### Adjusting strain along [110] under uniaxial stress to reach a chosen volume per atom in GaP (zinc blende)

This search looks for the strain along [110] under uniaxial stress at which GaP (zinc blende) reaches a volume per atom of 21.79 Å³, within 0.02 Å³. I ran the calculations with PBE in GPAW 26.7.0. The available settings are limited to 0, +1.5, +3 and +4.5 %, and I have no runs at any other value.

The first run, at 0 %, gave 21.30 Å³. So far the result is too low. It is known that stretching a crystal usually gives it more volume. On that basis I continued with +1.5 %, which gave 21.47 Å³.

From a straight line through the last two runs I expected the target near +4.3 %. The run at +4.5 %, the nearest setting, gave 21.79 Å³. The result lies within the tolerance of the target, so no further runs are needed.